Finding the pressure that gives Bi2SeO2 (I4/mmm) a chosen band gap

The aim is to find the pressure at which the band gap of Bi2SeO2 (I4/mmm) reaches 0.540 eV, within 0.008 eV. Calculations with PBE in Quantum ESPRESSO 7.5 answer this. Runs could be carried out at 0, 1.5, 3 and 4.5 GPa and at no other setting.

Starting at 0 GPa, the calculation returns 0.392 eV. The first run was made at an extreme setting. Its result was too low. This left only the settings on one side as candidates. The next choice was 3 GPa, which gave 0.494 eV.

A linear estimate puts the target at roughly 4.4 GPa. The nearest setting, 4.5 GPa, gives 0.542 eV. This result lies within the tolerance, so the search ends here.